Question: at which biaxial strain in its plane does the film height of Pt2Se3S (single layer) reach 2.63 Å, within 0.01 Å? Calculations with PET-OMat-S in UPET answer it. Runs are available only at 0, +1.2, +2.4 and +4.8 %.

The search starts at +4.8 %. The result is 2.48 Å. The first run used the setting at the end of the range, and its value was too low. Only settings on one side remain. The next run uses +1.2 % and gives 2.63 Å. This meets the target of 2.63 Å. No further runs.